Sought here is the biaxial strain in the (10-10) plane at which InBO3 (R-3c) attains a minimum direct gap of 5.52 eV, within 0.01 eV, as calculated with mBJ in VASP. Geometries come from an earlier relaxation with r2SCAN. Only the following settings are available for the runs: -4.5, -3, -1.5 and 0 %.

The search begins at 0 %, which gives 5.39 eV. Because the opening run already used the outermost setting and came out too low, the search could move in one direction only. The next run used -3 %, with the result 5.61 eV.

According to a straight line through the last two runs, about -1.8 % should meet the target. The run at -1.5 %, the closest setting, gives 5.52 eV. With 5.52 eV at -1.5 %, the target of 5.52 eV is met after three runs.